The task is to find the shear strain between [11-20] and [1-100] at which BN (P6_3/mmc) has a mean nearest-neighbour distance of 1.4208 Å, to within 0.0010 Å. The calculations use r2SCAN+rVV10 in VASP. The choice of settings is limited to 0, +2.25, +4.5 and +6.75 %.

We start at 0 % and obtain 1.4448 Å.

The first result, taken at an end of the range, was too high. This leaves only one direction open. Running with +2.25 % gives 1.4365 Å.

A straight line through the last two runs reaches the target at about +6.5 %. The nearest available setting is +6.75 %, which gives 1.4205 Å.

This falls within the tolerance. The search is complete after three runs.